In this example we have 8 crystals of space group P3m1 and want to find one whose elastic constant C44 is 47 GPa, within 1 GPa. The elastic constant C44 is calculated for one candidate at a time, using PET-OMAD-S in UPET.

For each candidate we also know the volume per atom from previous calculations. These values are collected in the following table.

| candidate | volume per atom (Å³) |
|---|---|
| GaInBi2 | 34.78 |
| AlIn2BiP2 | 26.94 |
| GaIn3Sb4 | 33.07 |
| TaSi5C6 | 10.98 |
| SrZnCdAs2 | 23.56 |
| Mg2CuAsP | 18.09 |
| In2AuP3 | 23.61 |
| Mg3CdTeS3 | 25.48 |

Earlier results for crystals of space group P3m1 show that those with a larger volume per atom mostly have a lower elastic constant C44, and we can use this to guide our choice.

1. Our first choice is GaInBi2. Its elastic constant C44 turns out to be 13 GPa.
2. That falls short of the target, so we move to a smaller volume per atom and calculate TaSi5C6 (10.98 Å³). The result is 47 GPa.

With this result we have found the crystal we were after, and no further calculations are needed. In total, the search for 47 GPa took two runs.